Selecting from crystals of space group C222_1 by minimum direct gap

We searched 12 crystals of space group C222_1 for one with a minimum direct gap of 3.7 eV, to within 0.2 eV. Candidates were calculated one after the other with r2SCAN in the unnamed plane-wave code. From earlier calculations, the mean nearest-neighbour distance of each candidate is known. We list these values here.

| candidate | mean nearest-neighbour distance (Å) |
|---|---|
| NaLiAl2Se4 | 2.453 |
| GeSe2 | 2.370 |
| TiO2 | 1.807 |
| AlGaInP3 | 2.404 |
| SnO2 | 1.928 |
| GeO2 | 1.731 |
| Se2C | 1.994 |
| CO2 | 1.379 |
| SiO2 | 1.607 |
| SiGeO4 | 1.640 |
| AlGa2AsP2 | 2.381 |
| AlGa2Sb2As | 2.540 |

For crystals of space group C222_1, earlier results indicate that the minimum direct gap is mostly smaller where the mean nearest-neighbour distance is larger. The choice of candidates follows this trend.

1. The search begins with SiO2. Its minimum direct gap is 6.3 eV.
2. The value lies above the target. A crystal with a larger mean nearest-neighbour distance is therefore next: Se2C, whose mean nearest-neighbour distance is 1.994 Å. It gives 1.1 eV.
3. A straight line through the last two results puts the target at a mean nearest-neighbour distance of about 1.800 Å. Of the candidates left, TiO2 comes nearest (1.807 Å), and it gives 3.8 eV.

The search is complete: this is the crystal being looked for.